The goal: among 14 crystals of four elements, find a longitudinal speed of sound of 5.69 km/s. Within 0.10 km/s is fine. The longitudinal speed of sound comes from PBEsol, run in the unnamed code, candidate by candidate. Earlier calculations gave the volume per atom for every candidate. The table lists them.

| candidate | structure | volume per atom (Å³) |
|---|---|---|
| Zr3Al3Cu2Pt | P-62m | 16.626 |
| TaIrWMo | F-43m | 15.618 |
| Mg2AlAgTe4 | I-42m | 31.588 |
| AlGa2Ag3Se6 | C2 | 24.207 |
| Ba2AlRuO6 | Fm-3m | 12.091 |
| Cs2TaNbO6 | P4/mmm | 13.737 |
| Ba2ZrPbO6 | P4/mmm | 15.079 |
| MgCd2HgSe4 | I-42m | 27.769 |
| KBaTa2O6 | Fm-3m | 13.077 |
| La2MnCoO6 | R-3 | 11.291 |
| SrTaNO2 | I4/mcm | 12.779 |
| CsK3Tl4O4 | P1 | 24.468 |
| Sc3GaIn2N6 | C2/m | 11.343 |
| Al2Ga3SbP4 | R3m | 21.789 |

Earlier results on crystals of four elements tell us something. Volumes per atom and longitudinal speeds of sound mostly move in opposite directions there. A larger volume per atom points to a lower longitudinal speed of sound. That guides the search.

First candidate: MgCd2HgSe4. Result: 3.50 km/s. Too low. So next we want a smaller volume per atom. That's Zr3Al3Cu2Pt, at 16.626 Å³. It gives 5.73 km/s. That is close enough to 5.69 km/s. We are done after two runs.